### Finding the pressure that gives BaTe (rock salt) the wanted density

This entry tracks the search for the pressure that brings the density of BaTe (rock salt) to 5.544 g/cm³, within 0.020 g/cm³, using PET-OMAD-S+D3(BJ) calculations in UPET 0.3.1. Runs exist for 0, 0.5, 1 and 2 GPa and for no other settings.

The first run, at 0 GPa, gives 5.502 g/cm³.

The value so far is too low. Since pressure raises the density, the next setting to try is 0.5 GPa, which gives 5.579 g/cm³.

Between the neighbouring settings 0 GPa and 0.5 GPa the result passes the target of 5.544 g/cm³, but both miss it by more than the tolerance. So no setting fits. The closest one is 0.5 GPa, with 5.579 g/cm³, and a straight line between the two results crosses the target at about 0.27 GPa.